## Finding the right biaxial strain in the (001) plane for a chosen mean nearest-neighbour distance in Al7Cu2Ru5 (P4/mmm)

The goal is a mean nearest-neighbour distance of 2.5740 Å for Al7Cu2Ru5 (P4/mmm), give or take 0.0010 Å. The question is what biaxial strain in the (001) plane gets there. We use r2SCAN calculations in VASP 6.6.1 to find out. Runs were possible at a fixed set of settings only. These were 0, +0.8, +1.6 and +2.4 %.

The search begins at 0 %, with a result of 2.5558 Å. The current value is too low. Here the physics helps, since stretching a crystal usually moves its atoms apart. The next setting is therefore +0.8 %. It gives 2.5643 Å. A linear estimate from the last two results points to about +1.71 %. We run the closest setting, +1.6 %, and get 2.5733 Å. That meets the target of 2.5740 Å, so the search is over.